The aim is to find which of 14 crystals that contain selenium has a band gap of 1.67 eV, within 0.07 eV. The band gap is calculated for one candidate at a time with HSE06@PBE in GPAW 26.7.0. Structural relaxation had been carried out beforehand with PBE.

Each candidate is listed below with its known mean atomic mass.

```
candidate              mean atomic mass (u)
Zn2TeSe (P-4m2)                        84.3
Mg3Zn2CdSe6 (P3m1)                     65.8
Zn2HgTe2Se (I-4m2)                    110.9
ZnCd2Se2S (Cm)                         80.0
Mg4Te3Se (P3m1)                        69.9
Cd2SeS (Cm)                            84.0
Ge2Se3S (P1)                           69.0
BaAg2SnSe4 (I222)                      98.5
WSe3 (P4/ncc)                         105.2
InSe (Pnnm)                            96.9
SbAs3Te5Se (Cm)                       106.3
Cd12TeSe9S2 (Cm)                       93.8
Mg6ZnGeSe8 (C2/m)                      57.2
NaLiSe (half-Heusler)                  36.3
```

Among crystals that contain selenium, a higher mean atomic mass has mostly gone together with a smaller band gap in earlier results, and the choice was made accordingly.

The first candidate is NaLiSe, with a band gap of 3.35 eV. The value exceeds the target. Next is ZnCd2Se2S, whose mean atomic mass is higher, at 80.0 u. The result is 1.63 eV. With this result the search is complete: this crystal is the one required.